My aim was to find the biaxial strain in the (001) plane for which the density of AlGa2As3 (I-4m2) comes to 4.83 g/cm³ with an accuracy of 0.01 g/cm³. I did this with MS2 in VASP 6.6.1. Only -2.4, -1.2, 0, +1.2 and +2.4 % could be used as settings in my runs.

For a starting point I chose +2.4 %. This gave 4.66 g/cm³.

The value so far was too low. Since stretching a crystal usually lowers its density, I moved to 0 %, which gave 4.77 g/cm³.

I drew a straight line through my last two results, which crosses the target near -1.3 %. The nearest setting available was -1.2 %, giving 4.83 g/cm³.

Because this result is within the tolerance of the target, I did not need any further runs.